Finding the share of Cl replaced by I that gives NaCl (rock salt) a chosen band gap

At which share of Cl replaced by I does the band gap of NaCl (rock salt) come to 3.61 eV, within 0.07 eV? Calculations with PBEsol in Quantum ESPRESSO answer this. Runs are available only at the following settings: 0, 25, 50, 75 and 100 %.

Starting at 50 %, the calculation gives 4.00 eV.

That is too high. One run does not show which way to go, so a second run follows at 25 %. It gives 4.40 eV.

From a straight line through the two latest results, the target should be reached at roughly 74 %. At 75 %, the nearest setting available, the result is 3.79 eV.

A linear estimate based on the last two runs suggests 90 %. Since 100 % is the nearest setting available, that is where the next run goes. It gives 3.58 eV.

This is close enough to 3.61 eV, so no further runs are needed.